## Searching crystals of space group Amm2 for a wanted maximum zone-centre phonon frequency without LO shift

I am searching 10 crystals of space group Amm2 for a maximum zone-centre phonon frequency without LO shift of 636 cm⁻¹, within 30 cm⁻¹, calculating one candidate at a time with PET-MAD-S 1.6 in UPET 0.3.1.

I collected the volume per atom of the candidates from earlier calculations:

| candidate | volume per atom (Å³) |
|---|---|
| GaAl3As4 | 22.90 |
| Al3SiB5 | 9.65 |
| Ba4Bi2PN | 35.53 |
| Ta2Si3Ge | 14.70 |
| GaIn5N6 | 14.15 |
| VInPb2O6 | 14.30 |
| PtRu2W | 14.48 |
| Al4Ag3 | 16.82 |
| MgCuH3F | 9.52 |
| Sc3Al2BN6 | 11.19 |

From what I have seen before for crystals of space group Amm2, the maximum zone-centre phonon frequency without LO shift tends to fall as the volume per atom rises. I pick candidates on that basis.

Candidate 1 is GaAl3As4. Result: 379 cm⁻¹.

To bring the value up I chose Ta2Si3Ge, whose volume per atom of 14.70 Å³ is smaller. Its result is 304 cm⁻¹.

Ta2Si3Ge went the wrong way, contrary to the rule of thumb. Clearly the volume per atom is not the only factor. To bring the value up I chose MgCuH3F, whose volume per atom of 9.52 Å³ is smaller. Its result is 1437 cm⁻¹.

The last two results point, along a straight line, to a volume per atom near 13.18 Å³. I ran GaIn5N6, whose volume per atom is 14.15 Å³, and got 651 cm⁻¹.

This is within tolerance, so the search ends here after four runs.